The task: find, among 13 crystals of four elements, one with an elastic constant C12 of 85.03 GPa, to within 3.00 GPa. Each candidate is calculated separately with PBEsol in VASP 6.6.1. We already know the formation energy of every candidate from earlier calculations. Here they are.

```
candidate   structure  formation energy (eV/atom)
Al2GaAsN2       I-4m2                       -0.56
Ba2ZrPdO6       Fm-3m                       -2.52
CaGeBH           P3m1                       -0.36
BaSrBiCl       P4/mmm                       -1.50
AlGa2PN2        I-4m2                       -0.64
HfNbV2N4         P3m1                       -1.37
Cu2HgGeTe4      I-42m                       -0.09
GaB2SbAs2       I-4m2                        0.15
RbHf2GaO6      P4/mmm                       -2.73
Hg6Te3Se2S       P3m1                       -0.14
Ge2SnTe2Se       P3m1                       -0.21
AlGaAu2O4        R-3m                       -1.61
Sr2ZnTeO6       Fm-3m                       -2.10
```

In crystals of four elements, formation energy and elastic constant C12 mostly move in opposite directions: a higher formation energy goes with a lower elastic constant C12. Earlier results show this, and we use it here. First candidate: AlGa2PN2. Result: 56.28 GPa. Below the target. Next candidate: BaSrBiCl, with a lower formation energy of -1.50 eV/atom. Result: 29.10 GPa. For BaSrBiCl, the value moved the wrong way. The formation energy alone does not decide the result. We continue. Since the result is too low, we choose a crystal with a lower formation energy. This is RbHf2GaO6, at -2.73 eV/atom. Its result is 104.66 GPa. From a straight line through the two most recent points, a formation energy of about -2.41 eV/atom is expected to meet the target. Among those left, Ba2ZrPdO6 (-2.52 eV/atom) is nearest, and its result is 85.93 GPa. That matches the target. The search stops here.